PBE calculations in VASP, one candidate at a time, seek a work function of 3.8 eV (within 0.1 eV) among 10 sheets that contain chlorine.

Earlier calculations give the following values of mean nearest-neighbour distance for the candidates:

| candidate | mean nearest-neighbour distance (Å) |
|---|---|
| HfBiCl | 2.7936 |
| TaInPCl | 2.5349 |
| FeCl2 | 2.4687 |
| TiCl2 | 2.4823 |
| TiCl3 | 2.4272 |
| Y2ClF | 2.4448 |
| Ca2FeClO3 | 2.1952 |
| YCl | 2.7810 |
| IrRuCl6 | 2.3666 |
| CoICl | 2.4500 |

The choice is guided by earlier results for sheets that contain chlorine: where the mean nearest-neighbour distance is larger, the work function is mostly smaller.

1. Starting with CoICl gives 5.0 eV.
2. The result is too high, so YCl follows, with a larger mean nearest-neighbour distance of 2.7810 Å. It yields 4.7 eV.
3. Since the value is too high, the search moves to a larger mean nearest-neighbour distance: HfBiCl (2.7936 Å), giving 3.9 eV.

The result is within the tolerance, and this crystal is the one sought.